At which biaxial strain in the (11-20) plane does the strain normal to the plane of TiWGe (P-62m) reach −0.95 %, within 0.10 %? Calculations with r2SCAN in VASP answer this. We are restricted to the settings -1, -0.5, +0.5 and +1 %, since these are the only ones for which calculations can be run.

A first calculation at −0.5 % yields 0.52 %.

The value so far is too high. Since a crystal that is stretched in a plane usually gets thinner across it, the next setting lies on the side that corrects this, and it is +0.5 %. It gives −0.58 %.

A linear estimate from the last two runs places the target near +0.84 %. We take the nearest available setting, +1 %, and obtain −1.16 %.

The search ends without a setting that meets the tolerance. The neighbouring settings +0.5 % and +1 % give results on either side of −0.95 %, and of these +1 % comes closest, with −1.16 %. Interpolating linearly between them places the target at about +0.82 %.